Tuning the maximum zone-centre phonon frequency without LO shift of Mo2TeSe3 (P3m1) by biaxial strain in the (0001) plane

Task: find the biaxial strain in the (0001) plane at which the maximum zone-centre phonon frequency without LO shift of Mo2TeSe3 (P3m1) reaches 345.94 cm⁻¹, within 0.70 cm⁻¹. Calculations with PBE+D3(BJ) in VASP. Runs are available only at -2.4, -1.2, 0, +1.2 and +2.4 %.

Run 1, at +2.4 %: 334.64 cm⁻¹. Result of the first run is below the target. That run already sat at the limit of the range, so the search can only move one way. 0 % gives 342.91 cm⁻¹. From a linear fit to the last two runs, target near -0.9 %. Closest setting -1.2 % gives 346.40 cm⁻¹. That meets the tolerance. No further runs needed.